Using VASP at the HSE06 level, I search 11 crystals that contain germanium for a formation energy of -1.958 eV/atom, with a tolerance of 0.090 eV/atom, calculating one candidate at a time. For each candidate, earlier calculations provide the mean nearest-neighbour distance, which I list below.

| candidate | mean nearest-neighbour distance (Å) |
|---|---|
| Zn2GePbP4 (I-4) | 2.3849 |
| TiGeO4 (I-4m2) | 1.8918 |
| Be2SiGeAs2P2 (P1) | 2.2171 |
| SrGeTeO6 (P312) | 1.9744 |
| GeSnS4 (I-4) | 2.2478 |
| SrGe2PbO6 (R-3m) | 2.0639 |
| HfGeO4 (I4_1/amd) | 1.7982 |
| CdCu2GeS4 (P1) | 2.2891 |
| Sr6GeO8 (Fm-3m) | 2.2665 |
| ZrGe2SnO6 (P4/mmm) | 2.1740 |
| Zn4SiGeO8 (I-4) | 1.7725 |

I guide the selection by a trend seen in earlier results for crystals that contain germanium: a larger mean nearest-neighbour distance mostly comes with a higher formation energy. For the first candidate, TiGeO4, the calculation gives -2.455 eV/atom. The result falls short of the target. I therefore choose SrGe2PbO6, whose mean nearest-neighbour distance is larger at 2.0639 Å, and obtain -1.829 eV/atom. Drawing a straight line through the two most recent results, I place the target at a mean nearest-neighbour distance of about 2.0284 Å. Among those left, SrGeTeO6 (1.9744 Å) lies nearest and gives -1.900 eV/atom. This crystal is the one sought, as its value is close enough to -1.958 eV/atom to meet the tolerance.